Identification of a crystal with a given effective electron mass among crystals that contain sulfur

The aim was to identify, among 9 crystals that contain sulfur, a crystal whose effective electron mass equals 0.27 mₑ to within 0.01 mₑ. Calculations at the HSE06 level were run with the unnamed code for one candidate at a time. For each candidate, the band gap was determined in earlier calculations. These values are listed in the following table.

| candidate | structure | band gap (eV) |
|---|---|---|
| ZnGa2CdCu2S6 | P1 | 1.6 |
| Na2GaInS4 | I-4 | 3.4 |
| LiInSeS | I2_12_12_1 | 2.9 |
| MgGaInS4 | R3m | 1.7 |
| Cu2HgSiSe2S2 | Fmm2 | 1.4 |
| AlGaS5 | I-4 | 2.8 |
| MgS | wurtzite | 4.5 |
| YCuSO | P4/nmm | 2.7 |
| MgCu2SiSe2S2 | Fmm2 | 2.4 |

Among crystals that contain sulfur, a larger band gap has mostly been found together with a larger effective electron mass in earlier results. The choice of the next candidate is guided by this.

1. A first calculation for Na2GaInS4 gave 0.30 mₑ.
2. A result above the target was obtained, so LiInSeS was selected, having a smaller band gap of 2.9 eV. The calculation gave 0.27 mₑ.

This crystal is therefore the one that was sought, and the search is ended.